Selection from crystals that contain germanium by band gap

Which of 12 crystals that contain germanium has a band gap of 3.3 eV, within 0.2 eV? Candidates were calculated one at a time with PBE0@PBE in GPAW 26.7.0. The crystal structures had been relaxed with PBE beforehand.

The candidates, with their mean atomic mass as already known:

| candidate | mean atomic mass (u) |
|---|---|
| ZnGa2Cd2GeO8 (Cm) | 45 |
| ZrSi4GeN8 (Pm) | 28 |
| GeC7 (Amm2) | 20 |
| SiGeN2O (Cm) | 29 |
| SiGeO4 (P-3m1) | 27 |
| Mg2ZrGeO6 (R3) | 31 |
| Ge2SnN4 (R3m) | 46 |
| GeSn2Te2Se (P3m1) | 107 |
| CsGeI3 (P4/mbm) | 117 |
| ZrGeO4 (P4/nbm) | 38 |
| Ge3SnO8 (C2/m) | 39 |
| MgSiGeSnN4 (P1) | 37 |

Previous results for crystals that contain germanium indicated that the band gap mostly fell as the mean atomic mass rose, those with a higher mean atomic mass having a smaller band gap. The search followed this.

ZrSi4GeN8 came first and gave a band gap of 4.6 eV. The result was too high. Next came ZnGa2Cd2GeO8, with a higher mean atomic mass of 45 u, which gave 2.8 eV. By a straight line through the last two points, the target lay at a mean atomic mass of about 40 u. Among the remaining candidates Ge3SnO8 was nearest (39 u) and gave 3.3 eV. The crystal sought had been found, after three runs.